Target: an electron affinity of 1.894 eV, within 0.100 eV. Candidates: 11 films with (001) faces that contain fluorine. Each is calculated in turn with PBEsol, using GPAW.

The band gap of each candidate is known from earlier calculations and listed below.

| candidate | crystal structure | film | band gap (eV) |
|---|---|---|---|
| Mg2Zn3F10(001) | – | 8 Å, Mg at the surface | 4.113 |
| PbF2(001) | Pnma | 15.3 Å | 4.230 |
| NaAsClF5(001) | – | 8 Å, Cl at the surface | 3.654 |
| RbSO2F(001) | P2_1/m | 6.8 Å | 4.417 |
| SnPbF4(001) | – | 8 Å, Sn at the surface | 3.754 |
| RbF(001) | rock salt | 8.4 Å | 4.983 |
| NaBF4(001) | Cmcm | 3.4 Å | 7.457 |
| KF(001) | rock salt | 10.6 Å | 5.346 |
| AgF(001) | rock salt | 4.9 Å | 0.158 |
| SrPbF4(001) | – | 8 Å, Sr at the surface | 4.405 |
| Sr4H7F(001) | – | 14 Å, F at the surface | 2.988 |

Earlier results for films with (001) faces that contain fluorine show that those with a larger band gap mostly have a smaller electron affinity. This guides the choice.

1. The first candidate is SnPbF4(001). Its electron affinity comes out as 2.609 eV.
2. To lower the result, the next crystal has a larger band gap: RbSO2F(001), 4.417 eV, giving 1.902 eV.

The search is over: this is the crystal sought. Total: two runs.